Calculations with PBEsol in Quantum ESPRESSO 7.5 are used to find a suitable biaxial strain in the (001) plane for PtS (P4_2/mmc). The target is a band gap of 0.444 eV. The tolerance is 0.007 eV. Calculations are restricted to the settings -3, -2, -1 and 0 %.

The search starts at −3 %. The result is 0.389 eV.

The first run used the setting at one end of the range, and its value is too low. Only settings on one side of it remain. The next run uses −1 %. It gives 0.488 eV.

A straight line through the last two runs reaches the target at about −1.9 %. The nearest available setting is −2 %. The run at −2 % gives 0.445 eV.

The run at −2 % gives 0.445 eV. This meets the target of 0.444 eV. The search took three runs.